At what thickness of a hydrogen-capped film with (110) faces does the ionisation energy of SiGe (zinc blende) reach 5.05 eV, within 0.02 eV? We answer this with PW91 calculations in Quantum ESPRESSO 7.5. The geometry of each crystal was relaxed earlier, using PBEsol. Keep the available settings in mind. They are 3.9, 5.9, 7.8 and 9.8 Å, and nothing in between.

Our first setting is 7.8 Å. It gives 4.65 eV. Too low. We do not yet know which way the setting should move. A second run at 5.9 Å gives 4.77 eV. We moved in the right direction but fell short. So we go on to 3.9 Å. It gives 5.05 eV. Good, that is within the tolerance. No more runs are needed.

For reference, the table collects every run described so far. They appear in the order they were made.

```
thickness (Å)  ionisation energy (eV)
7.8                              4.65
5.9                              4.77
3.9                              5.05
```